## Pressure required for a target c-axis Drude plasma energy in LaCu2 (P6/mmm)

The question here is at which pressure the c-axis Drude plasma energy of LaCu2 (P6/mmm) reaches 4.783 eV, within 0.020 eV. Calculations with PBEsol in Quantum ESPRESSO are used to answer it. The available settings are limited to 0, 2.5, 5, 7.5 and 10 GPa, and no runs are possible between or beyond them.

The search begins at 0 GPa. The result is 4.329 eV. The starting setting sat at the edge of what is available, and the value it produced is too low. That leaves only settings on one side. Running 2.5 GPa next gives 4.433 eV. The straight line through the last two points crosses the target at about 10.9 GPa. Running at 10 GPa, the closest available setting, gives 4.785 eV. With this result inside the tolerance, the search for 4.783 eV is complete after three runs.